The mean nearest-neighbour distance of Al3Ni2 (P-3m1) is to be brought to 2.410 Å, within 0.001 Å, by choosing the pressure. Each run is a PBEsol calculation in VASP. The runs are restricted to 0, 2, 4 and 6 GPa, and no other settings are available.

Starting at 0 GPa, the calculation gives 2.420 Å. At present the value is too high. It is known that pressure usually brings the atoms closer together, so the search moves to 4 GPa. This gives 2.400 Å. A linear estimate from the last two runs puts the target near 2.0 GPa. We take the closest setting, 2 GPa, and obtain 2.410 Å. That is close enough to the target, so we stop here.